The task: find the pressure at which CoPt (P4/mmm) has a basal-plane Drude plasma energy of 7.41 eV, to within 0.01 eV. We compute with PBEsol in VASP 6.6.1. Runs are possible at 0, 1.5, 3, 4.5 and 6 GPa, and at no other setting.

We start at 1.5 GPa and obtain 7.32 eV.

This falls short of the target, and one point cannot tell the direction. A second run at 3 GPa gives 7.36 eV.

The linear estimate from the last two runs points to about 4.9 GPa. We run at 4.5 GPa, the closest available setting, and obtain 7.38 eV.

A linear estimate puts the target at about 6.8 GPa. The closest available setting is 6 GPa, which yields 7.41 eV.

We accept this result, since it falls within the tolerance around the target 7.41 eV. The search ends after four runs.

Below, the runs appear in the order in which we perform them.

```
pressure (GPa)  basal-plane Drude plasma energy (eV)
1.5                                             7.32
3                                               7.36
4.5                                             7.38
6                                               7.41
```